### Screening crystals that contain gallium for a target band gap

This brief searches 15 crystals that contain gallium for a band gap of 3.453 eV within 0.100 eV. Candidates are calculated one by one with PBEsol in FLEUR. All structures were relaxed with r2SCAN before these calculations.

Known values of mean atomic mass for all candidates are as follows.

| candidate | structure | mean atomic mass (u) |
|---|---|---|
| GaAl3N4 | Cm | 25.84 |
| ScAl2GaN4 | P4/mmm | 28.08 |
| Ba2TaGaO6 | Fm-3m | 62.13 |
| GaSnTe2 | P4/mmm | 110.91 |
| MnGaPt2 | Heusler | 128.71 |
| AlGaRu2 | Heusler | 74.71 |
| GaAu2BiO4 | P-3m1 | 92.08 |
| Sc2GaC | P6_3/mmc | 42.91 |
| GaFe3 | Cu3Au type | 59.31 |
| GaAgO2 | R-3m | 52.40 |
| Ga6SbP5 | P3m1 | 57.91 |
| AlGaInN3 | Imm2 | 42.26 |
| Ga2O3 | C2/m | 37.49 |
| Al3Ga5C6 | Pm | 35.83 |
| GaIn3Sb3As | Amm2 | 106.80 |

Earlier results for crystals that contain gallium show that those with a higher mean atomic mass mostly have a smaller band gap, which guides the choice.

Candidate one is Ga6SbP5: 0.000 eV. Below target. Next is GaAl3N4, whose mean atomic mass is lower, at 25.84 u. It returns 3.481 eV. GaAl3N4 meets the target with 3.481 eV, after two runs.